We want the share of Hf replaced by Zr that brings the band gap of Y2Hf2O7 (Fd-3m) to 4.76 eV, allowing 0.02 eV either way. Calculations with HSE06@PBE in GPAW 26.7.0 settle this. For the structures, we relied on a prior relaxation with PBE. The settings we can compute are limited to 0, 25, 50, 75 and 100 %.

To begin with, we calculate at 75 % and get 4.67 eV. We are below the target but do not yet know which way to go, so we also run at 50 %. That gives 4.76 eV. This meets the target of 4.76 eV within the tolerance, so no further runs are needed.